### How the minimum direct gap of GaN (zinc blende) responds to strain along [001] under uniaxial stress

At which strain along [001] under uniaxial stress does GaN (zinc blende) have a minimum direct gap of 3.28 eV, to within 0.01 eV? We address this with PBE0@PBE calculations in GPAW. The geometries used here come from an earlier relaxation with PBE. Calculations could be carried out at 0, +0.75, +1.5 and +2.25 % and at no other settings.

At 0 %, the calculation yields 3.39 eV. Since the first setting lies at one end of the range, a result that is too high leaves only one side open. The search moves to +0.75 %. This run gives 3.35 eV. A straight line through the last two runs reaches the target at about +2.06 %. The nearest available setting is +2.25 %. It gives 3.28 eV. This value meets the target of 3.28 eV within the tolerance. The search is complete.

For reference, every run from this screening is given below. The rows follow the order of execution.

```
strain (%)	minimum direct gap (eV)
0	3.39
0.75	3.35
2.25	3.28
```